Which of these 11 crystals of space group Pm that contain tellurium reaches a lattice parameter b of 4.20 Å? A miss of up to 0.02 Å is allowed. We compute the lattice parameter b of one candidate after another, using PET-MAD-S 1.6+D3(BJ) in UPET 0.3.1. The mean atomic mass of each candidate is known in advance. Here it is.

```
candidate,mean atomic mass (u)
BiSb3Te3Se3,119.4
MgZn2CdTe4,97.2
Al8Te3Se3S2,56.2
Bi3SbTe4Se2,141.7
Bi4Sb4TeSe6S5,104.2
Bi3SbTe5Se,146.6
Sc2InBiTe6,117.9
Bi2Sb2Te2Se3S,118.6
In8Te3Se3S2,100.1
Ga8Te3Se3S2,77.6
ZnCdTeSe,96.1
```

Earlier work on crystals of space group Pm that contain tellurium helps here. In those crystals, the lattice parameter b mostly rises as the mean atomic mass rises. So we pick candidates accordingly.

The first candidate is Bi3SbTe4Se2. Its lattice parameter b comes out at 4.28 Å.

Too high. The next candidate should have a lower mean atomic mass. We take BiSb3Te3Se3 (119.4 u), which gives 4.20 Å.

So this crystal is the one sought. We stop here.